Among 9 crystals of three elements, the aim is to find a crystal with a band gap of 5.20 eV, within 0.20 eV. Each candidate is calculated in turn, using HSE06@PBE in GPAW. The structures used here were relaxed beforehand with PBEsol, a separate method from the one used for the properties. The mean atomic mass of every candidate is already known and is listed in the table below.

\begin{tabular}{lr}
\hline
candidate & mean atomic mass (u) \\
\hline
LiGaO2 (R-3m) & 27.17 \\
KBrF6 (R-3) & 29.12 \\
KHgO (C2/m) & 85.23 \\
Zn3CdTe4 (Cm) & 102.37 \\
Rb2IF (P4/mmm) & 79.21 \\
Sr3CaSe4 (Pm-3m) & 77.35 \\
TaAlO4 (P2\_1) & 45.32 \\
Zn2SeS (I2\_12\_12\_1) & 60.45 \\
AlHO2 (Pnma) & 15.00 \\
\hline
\end{tabular}

In earlier results for crystals of three elements, crystals whose mean atomic mass is higher mostly have a band gap that is smaller, which serves as a guide for the selection.

1. Starting the search, KHgO is calculated first and gives 1.64 eV.
2. The result falls short of the target, so the search moves to KBrF6, whose mean atomic mass of 29.12 u is lower. It gives 5.22 eV.

At 5.22 eV, the value for KBrF6 satisfies the target of 5.20 eV, so the search stops here after two runs.